**Choosing from crystals that contain scandium by effective electron mass**

I looked for a crystal among 10 crystals that contain scandium with an effective electron mass of 0.56 mₑ within 0.01 mₑ, calculating one candidate at a time with PBEsol in Quantum ESPRESSO. The band gap for each candidate, from earlier calculations:

| candidate | structure | band gap (eV) |
|---|---|---|
| ScInN2 | I-42d | 1.83 |
| LiScS2 | R-3m | 1.33 |
| La2ScAlO6 | Fm-3m | 3.16 |
| Mg2Sc2GaInC4 | I-42m | 0.37 |
| ScAlO3 | cubic perovskite | 1.45 |
| ScInSi2O7 | C2/m | 3.57 |
| ScGaHgO4 | R3m | 0.94 |
| ScInN2 | P4/nmm | 0.37 |
| YSc4InN6 | P2/m | 0.44 |
| ScGa2InO6 | P3m1 | 2.01 |

Earlier results for crystals that contain scandium point to a rule that holds for most of them: a larger band gap goes with a larger effective electron mass. The candidates were picked on that basis.

1. I started with Mg2Sc2GaInC4. Its effective electron mass comes out as 0.23 mₑ.
2. Below the target. La2ScAlO6 has a larger band gap, 3.16 eV, and gives 0.56 mₑ.

This crystal is the one being sought, so the search ends after two runs.